Using r2SCAN in GPAW 26.7.0, candidates from 13 crystals of space group Pm that contain nitrogen are calculated one after another until one has a band gap of 2.363 eV, within 0.100 eV. The candidates and their known mean atomic masses:

```
candidate	mean atomic mass (u)
Si3Ge2CN8	25.3
AlIn5As5N	82.5
KNaH4N2	11.8
Al3InAsN3	39.1
Al3InN4	31.5
SiGeSn4N8	49.1
Al2InP2N	40.8
Si3Sn3N8	39.5
ZnAl2SnN4	36.8
YScIn2N4	52.4
YScInN3	48.5
Zr3SiGe2N8	39.9
HfTiMoN3	60.7
```

Guide for crystals of space group Pm that contain nitrogen, from earlier results: a higher mean atomic mass mostly comes with a smaller band gap.

1. HfTiMoN3 is run first and yields 0.000 eV.
2. Too low. Next comes Si3Ge2CN8, with a lower mean atomic mass of 25.3 u, giving 1.877 eV.
3. On a straight line through the last two points, the target lies near a mean atomic mass of 16.1 u. KNaH4N2 (11.8 u) is nearest and yields 2.385 eV.

That matches the target of 2.363 eV, so this is the crystal sought. The search ends after three runs.